The task: find which of 9 crystals of space group P-62m that contain boron reaches a formation energy of -0.7134 eV/atom, within 0.0900 eV/atom, calculating one candidate at a time with PBEsol in GPAW 26.7.0. The table lists the volume per atom of each candidate from earlier calculations.

| candidate | volume per atom (Å³) |
|---|---|
| K3Ta3B2O12 | 13.1 |
| ScRuB | 12.5 |
| NbFeB | 10.7 |
| Ni6BAs2 | 10.7 |
| ZrRuB | 13.0 |
| FeMoB | 10.2 |
| Ni6BC2 | 8.5 |
| CoMoB | 10.0 |
| Rb3Ta3B2O12 | 13.4 |

Earlier results for crystals of space group P-62m that contain boron show that those with a larger volume per atom mostly have lower values of formation energy. This guides the choice. The first result, for CoMoB, is -0.4224 eV/atom. This is more than the target, which points toward a larger volume per atom. NbFeB, with 10.7 Å³, gives -0.6394 eV/atom. That meets the target of -0.7134 eV/atom, and the search stops after two runs.